We ask at which strain along a shortest lattice vector under uniaxial stress the minimum direct gap of MoS2 (single layer) reaches 1.641 eV, within 0.008 eV. PBE calculations in Quantum ESPRESSO 7.5 answer this. Calculations are available only at -2, -1, 0, +1 and +2 %.

The search begins at 0 %, with a result of 1.676 eV.
The value lies above the target. A second run, at -2 %, gives 1.772 eV and shows the direction.
Drawing a straight line through the last two results points to about +0.7 %. At the nearest setting, +1 %, the result is 1.637 eV.
The tolerance is met, and the search ends here.